The question here is at which pressure the maximum zone-centre phonon frequency without LO shift of KLuS2 (R-3m) comes to 279 cm⁻¹, to within 1 cm⁻¹. Calculations with PBE in GPAW are used to find it. Calculations can be run only at the settings 0, 0.5, 1 and 2 GPa.

We start with 2 GPa and obtain 284 cm⁻¹.

Too high at the first, end-of-range setting. That leaves settings on one side only. The next, 1 GPa, gives 279 cm⁻¹. Since this falls within the tolerance, the search ends after two runs.